Which of the crystals of the WC type has the wanted density

Among 12 crystals of the WC type, the aim is one with a density of 9.58 g/cm³, within 0.30 g/cm³. Candidates are calculated one after another with PBEsol in Quantum ESPRESSO. The mean atomic mass of each candidate is already known and is listed below.

| candidate | mean atomic mass (u) |
|---|---|
| HfAl | 102.74 |
| CoNi | 58.81 |
| PbBi | 208.09 |
| CoOs | 124.58 |
| CoPd | 82.68 |
| InN | 64.41 |
| YN | 51.46 |
| CrC | 32.00 |
| InCu | 89.18 |
| PbAs | 141.06 |
| ZnPt | 130.23 |
| CdPt | 153.75 |

Earlier results for crystals of the WC type point to a rule that holds for most of them: a higher mean atomic mass goes with a higher density. The candidates were picked on that basis.

The first candidate is InCu, with a density of 8.68 g/cm³.

Too low. I moved to a higher mean atomic mass with HfAl (102.74 u), which gives 8.93 g/cm³.

The last two results give a linear estimate of about 138.00 u for the mean atomic mass. Among the remaining candidates, PbAs is nearest at 141.06 u. It gives 9.59 g/cm³.

That meets the target of 9.58 g/cm³, and the search stops after three runs.